A screen of crystals of space group Cm that contain oxygen by band gap

Among 16 crystals of space group Cm that contain oxygen, we seek one whose band gap is 5.12 eV within 0.20 eV, calculating candidates one by one with r2SCAN in VASP 6.6.1. Earlier calculations give the formation energy of each candidate, listed in the table below.

| candidate | formation energy (eV/atom) |
|---|---|
| Ag2HgSiTe2SeO | −0.44 |
| ScAlIn2O6 | −2.59 |
| CaZn3O4 | −1.95 |
| Mg2TiSiO6 | −3.11 |
| Y2ZrSiO7 | −3.63 |
| TaNbW2S7O | −0.97 |
| Al4B2O | −0.39 |
| KZrTiBiO6 | −2.69 |
| LuAlO3 | −3.39 |
| Mg2SiGeSn2O10 | −2.24 |
| BaSr3Sn2O8 | −2.66 |
| Ag2HgSiTeSe2O | −0.48 |
| Zn3CdO4 | −1.51 |
| MgZnSi2O6 | −2.49 |
| ZrTi2VO8 | −3.25 |
| Nb2SnPb3O9 | −2.06 |

Within crystals of space group Cm that contain oxygen, those with a higher formation energy have mostly shown a smaller band gap in earlier results, and the selection follows this rule.

Ag2HgSiTeSe2O comes first and gives 0.30 eV.

This is too low, so a crystal with a lower formation energy is next: Y2ZrSiO7, with −3.63 eV/atom. It gives 5.20 eV.

This is the crystal sought, and the search ends.